This part of the data set asks at which thickness of a film with (111) faces the density of states near the Fermi level of In2Pt (antifluorite) reaches 0.42 states/eV per atom, within 0.01 states/eV per atom. The answer comes from calculations with PBE in Quantum ESPRESSO. Within this data set, results can only be looked up at 3.7, 7.5, 11.2 and 14.9 Å.

The first run, at 11.2 Å, gives 0.51 states/eV per atom. The result lies above the target. To learn which way to go, a second run is made at 7.5 Å, giving 0.59 states/eV per atom. Since the result moved away from the target, a run is made at 14.9 Å instead. It gives 0.42 states/eV per atom. The run at 14.9 Å gives 0.42 states/eV per atom, which meets the target of 0.42 states/eV per atom. In all, three runs were made.